Question: at which share of In replaced by Al does the lattice parameter c of GaIn4As5 (Cm) reach 16.4922 Å, within 0.0500 Å? Answered with PET-MAD-S 1.6+D3(BJ) calculations in UPET 0.3.1. The available settings are 0, 37.5, 50, 75 and 100 %, and no runs can be made at other values.

Initial setting 75 % gives 16.7370 Å.

This is too high, but one point gives no direction. Trying 100 %, which gives 16.4765 Å.

This is within the tolerance, so the search ends.

Between the runs, an interpolation puts exactly 16.4922 Å at about 98.5 %.